Search for a target effective hole mass among crystals that contain arsenic

This record addresses the following question: which of 11 crystals that contain arsenic has an effective hole mass of 0.63 mₑ, within 0.02 mₑ? The effective hole mass is calculated for one candidate at a time with LAK in VASP 6.6.1. Each candidate's band gap has already been calculated. The values are given in the table below.

| candidate | structure | band gap (eV) |
|---|---|---|
| In5As4P | I-4m2 | 0.436 |
| MgZnGe2As4 | I-4 | 0.906 |
| Al3As2P | I-4m2 | 2.201 |
| In3As2P | I-4m2 | 0.574 |
| Ga2InB2As5 | I-4m2 | 0.637 |
| Al4Sb3As | P-43m | 1.225 |
| K4CdAs2 | R-3m | 0.991 |
| In4SbAsP2 | P-42m | 0.342 |
| AlAs | wurtzite | 2.386 |
| Al5AsP4 | I-4m2 | 2.266 |
| TaRuAs | half-Heusler | 0.920 |

In earlier results for crystals that contain arsenic, the effective hole mass was mostly larger when the band gap was larger. This tendency is used to select among the candidates.

1. The search starts with In4SbAsP2, which gives 0.08 mₑ.
2. Since the result is below target, K4CdAs2 is chosen for its larger band gap of 0.991 eV. It gives 2.03 mₑ.
3. The straight line through the two most recent results reaches the target at a band gap of about 0.525 eV. In3As2P, whose band gap of 0.574 eV is nearest, yields 0.10 mₑ.
4. A straight line through the last two results puts the target at a band gap of about 0.689 eV. Of the remaining candidates, Ga2InB2As5 comes nearest (0.637 eV) and gives 0.15 mₑ.
5. This result is too low. A crystal with a larger band gap is therefore next. This is TaRuAs, with a band gap of 0.920 eV. It gives 0.64 mₑ.

This value lies within the tolerance, which identifies the crystal sought. The search stops after five runs.